## Finding the share of B replaced by Al at which BN (single layer) reaches a given in-plane Young's modulus

At what share of B replaced by Al does the in-plane Young's modulus of BN (single layer) reach 273.47 N/m, to within 8.00 N/m? We answer this with calculations using PET-OMat-S in UPET. We are restricted to the settings 0, 25, 50, 75 and 100 %, and no other runs can be performed.

Starting at 25 %, we find 179.97 N/m. Because the value is too low and one point fixes no direction, we take a second point at 0 %, where we find 270.93 N/m. That is close enough to 273.47 N/m to meet the tolerance, and the search is therefore finished.